## Choice of biaxial strain in the (0001) plane for a set volume per atom of WMo2 (CdI2 type)

The question is at which biaxial strain in the (0001) plane the volume per atom of WMo2 (CdI2 type) reaches 16.162 Å³, within 0.040 Å³. Calculations with PET-OMat-S in UPET answer it. Runs are available only at the following settings: 0, +1.2, +2.4 and +3.6 %.

The search starts at 0 %. The value there is 15.918 Å³. The value so far is too low. It is known that stretching a crystal usually gives it more volume. The next setting is chosen on the side this points to. That setting is +1.2 %. It gives 16.134 Å³. The tolerance is met. The search is complete after two runs.